Finding the biaxial strain in the (100) plane that sets the minimum direct gap of ScPb2SbO6 (P4/mmm)

Worked exercise: using r2SCAN+rVV10 in the unnamed plane-wave code, determine the biaxial strain in the (100) plane for which the minimum direct gap of ScPb2SbO6 (P4/mmm) equals 2.467 eV to within 0.010 eV. The calculations can be carried out only at the following settings: 0, +1.2, +2.4 and +3.6 %.

We begin at 0 % and obtain 2.743 eV.

The opening run, at an extreme setting, gave too high a value. That leaves settings on a single side. Next is +2.4 %, with a result of 2.567 eV.

A linear estimate from the last two runs puts the target at roughly +3.8 %. The nearest setting we can use is +3.6 %, and there the result is 2.474 eV.

We are within the tolerance, so the search is complete.